Calculations with PET-OMat-S in UPET seek the strain along [0001] under uniaxial stress at which the mean nearest-neighbour distance of Si3Ge7 (R3m) equals 2.4330 Å, within 0.0010 Å. Calculations are available only at 0, +1.5, +3 and +4.5 %.

The search starts at +1.5 %. This gives 2.4434 Å.

So far the value was too high. The search moved to 0 % because stretching a crystal usually moves its atoms apart. This run gave 2.4326 Å. The value is within the tolerance of the target, so the search stopped.